Task: pick out, from 9 crystals of space group P1, one with a band gap of 1.80 eV (within 0.08 eV). The band gap comes from r2SCAN runs in VASP 6.6.1, one crystal per run. Before these calculations, each crystal structure had been relaxed with LDA. The known values of mean atomic mass for the candidates are as follows.

| candidate | mean atomic mass (u) |
|---|---|
| Hf4SO7 | 71.50 |
| ScAl6Ga3In2P12 | 42.39 |
| Zr3HfTe2S2O4 | 69.62 |
| GeSeS | 61.22 |
| MgZnCdHg3Te6 | 130.79 |
| K2Li8TaNbO10 | 25.80 |
| ZrHf3Te2S2O4 | 84.17 |
| Sc2Al6Ga3InP12 | 39.48 |
| Li4TeSeO6 | 27.53 |

Earlier work on crystals of space group P1 helps here. In those crystals, the band gap mostly falls as the mean atomic mass rises. So we pick candidates accordingly. Start with Sc2Al6Ga3InP12. The calculated band gap is 1.93 eV. That is too high. So we pick a crystal with a higher mean atomic mass: ScAl6Ga3In2P12, whose mean atomic mass is 42.39 u. It gives 1.89 eV. The result is above the target. We move to GeSeS, with a higher mean atomic mass of 61.22 u. Its result is 1.77 eV. That matches 1.80 eV. The search ends after three runs.